# Finding a crystal with a set band gap among crystals of 5 elements

Our task is to find, among 14 crystals of 5 elements, a crystal whose band gap is 1.18 eV, within 0.20 eV. Each candidate is calculated in turn with LDA, using VASP 6.6.1. Each candidate's mean atomic mass is already available. The table below collects these values.

| candidate | mean atomic mass (u) |
|---|---|
| SrCaZrTiO6 (I-4) | 36.3 |
| Y4ZrHfSi2O14 (Cm) | 41.2 |
| ZnCdHg2Te2S2 (P3m1) | 112.3 |
| YScAlInO6 (R3) | 37.2 |
| AlGaIn2Sb3As (Pm) | 95.8 |
| Sr2ZrNbS2O4 (I4/m) | 48.7 |
| LiLaTi4Pb2O12 (I4/mmm) | 47.2 |
| CsRbIn2Br3F3 (R3m) | 74.5 |
| NaAlH2CO5 (Imma) | 14.4 |
| Sn4Pb4Te3SeS4 (I4/mmm) | 118.4 |
| CdHg3Pb2Se3S3 (P31m) | 121.8 |
| YNbSiGeO8 (I-4m2) | 34.2 |
| Al2In8SbAs3P6 (Pm) | 75.2 |
| Ba3VGa3Si2O14 (P321) | 41.4 |

We let earlier results for crystals of 5 elements guide the choice. In those, a higher mean atomic mass mostly came with a smaller band gap.

We begin with ZnCdHg2Te2S2, for which the calculation gives 0.00 eV.

We fall short of the target, so the next candidate is AlGaIn2Sb3As, with a lower mean atomic mass of 95.8 u. Its result is 0.00 eV.

Too low, then, and so the next candidate should have a lower mean atomic mass. We take CsRbIn2Br3F3 (74.5 u) and find 2.27 eV.

By a straight-line estimate, we want a mean atomic mass of about 84.7 u. The remaining candidate closest to this is Al2In8SbAs3P6, at 75.2 u, and it gives 0.00 eV.

The search stops here without finding the crystal. The rule we followed, together with what we have computed, points to a mean atomic mass between 74.5 u and 75.2 u, but no candidate left to try has a value there. Of the crystals examined, CsRbIn2Br3F3 came nearest, with 2.27 eV.